The task is to find, among 11 crystals that contain mercury, one with a minimum optical phonon frequency of 92 cm⁻¹, within 3 cm⁻¹. Candidates are calculated one after another with LDA in VASP 6.6.1.

The table below gives the volume per atom for each candidate, taken from earlier calculations.

\begin{tabular}{lrr}
\hline
candidate & structure & volume per atom (Å³) \\
\hline
Zr3Ti3Hg2 & R32 & 18.471 \\
ZnCdHgS3 & Imm2 & 22.359 \\
HgSe & wurtzite & 28.196 \\
MgCd2HgTe4 & Pm & 33.077 \\
ZnHgSe2 & R3m & 24.811 \\
Zn3Hg2Te4Se & Imm2 & 28.474 \\
ZnCdHgTe3 & Imm2 & 31.181 \\
Ag3Hg & Cu3Au type & 17.023 \\
Hg4Te3Se & P-43m & 32.223 \\
Hg6TeSe3S2 & P3m1 & 27.893 \\
ZnCdHg2Te4 & P-42m & 31.778 \\
\hline
\end{tabular}

The choice is guided by earlier results for crystals that contain mercury, in which a larger volume per atom mostly goes with a lower minimum optical phonon frequency. The first candidate is ZnCdHgTe3, and its minimum optical phonon frequency comes out as 27 cm⁻¹. Because the last result is too low, the next choice is Ag3Hg, a crystal with a smaller volume per atom (17.023 Å³). It gives 92 cm⁻¹. This crystal meets the target within the tolerance, and no further candidates need to be checked.